Search over biaxial strain in the (0001) plane for Fe2Co2Ni (R3m). Goal: maximum atomic spin moment 2.097 μB ± 0.020 μB. Each run uses PBE in the unnamed plane-wave code. The available settings are limited to -4.5, -3, -1.5 and 0 %.

First run, at 0 %: 2.546 μB. Run one sat at the edge of the available settings and came out too high. With one side left to search, −3 % is next. Result: 2.355 μB.

The value moved toward the target without reaching it, so the next run goes further, to −4.5 %. It gives 2.100 μB. The run at −4.5 % meets the target of 2.097 μB with 2.100 μB, after three runs.

All runs described above are listed below in the order performed.

| strain (%) | max. spin moment of an atom (μB) |
|---|---|
| 0 | 2.546 |
| −3 | 2.355 |
| −4.5 | 2.100 |